Goal: find the strain along [010] under uniaxial stress at which SiO2 (C2/c) has a band gap of 7.59 eV (±0.01 eV). All runs used HSE06 in VASP. The crystal structures used here were relaxed with PBEsol first. Runs are only available at -4.5, -3, -1.5 and 0 %.

Starting at 0 %: 7.47 eV. −3 % comes next, because the first run sat at the limit of the settings and fell short, leaving only one side. It gives 7.57 eV.

Not far enough yet. Going further, to −4.5 %, gives 7.62 eV. Neither −4.5 % nor −3 % gets within the tolerance of the target, although 7.59 eV lies between their results and no setting exists between them. −3 % is closest with 7.57 eV, and interpolating between the two gives about −3.6 %.